# Selecting from point defects in crystals that contain copper by substitution energy

This record asks which of 11 point defects in crystals that contain copper has a substitution energy of -0.713 eV, to within 0.100 eV. The substitution energy is calculated for one candidate at a time with PET-MAD-S 1.6 in UPET.

The table below lists the change in volume per atom of each candidate, taken from earlier calculations.

| candidate | crystal structure | defect | change in volume (%) |
|---|---|---|---|
| LiCuO | I4/mmm | Cd-doped, cell of 36 atoms | 1.7 |
| ZrCuSiAs | P4/nmm | Hf-doped, cell of 32 atoms | -0.3 |
| Cu2ZnSnS4 | I-42m | Cd-doped, cell of 32 atoms | 1.7 |
| LuCu5 | I-4m2 | Zr-doped, −2% biaxial strain in the (001) plane, cell of 24 atoms | -0.7 |
| CdCu2GeTe4 | C2 | P-doped, +0.75% biaxial strain in the (110) plane, cell of 40 atoms | -1.0 |
| InCuSe2 | I-42d | Al-doped, cell of 32 atoms | -1.6 |
| Cu3SbSe4 | I-42m | Mo-doped, cell of 32 atoms | -1.6 |
| ZnCu2GeTe4 | I-42m | Si-doped, cell of 32 atoms | -0.6 |
| Cu3SbS4 | I-42m | Si-doped, cell of 32 atoms | -2.7 |
| CuCSN | R3m | Sb-doped, cell of 32 atoms | 3.1 |
| ScCuSi | P-62m | As-doped, cell of 27 atoms | 0.8 |

Among point defects in crystals that contain copper, a larger change in volume per atom has mostly gone with a higher substitution energy in earlier results. The search used this as a guide.

The search begins with P-doped CdCu2GeTe4, whose substitution energy comes out at 0.739 eV.

As the result exceeds the target, the next candidate has a smaller change in volume per atom. Si-doped Cu3SbS4 (-2.7 %) yields -1.821 eV.

With the result too low, the next choice is Al-doped InCuSe2, which has a larger change in volume per atom (-1.6 %). The calculation gives -0.725 eV.

The result lies within the tolerance, which makes this the crystal being looked for.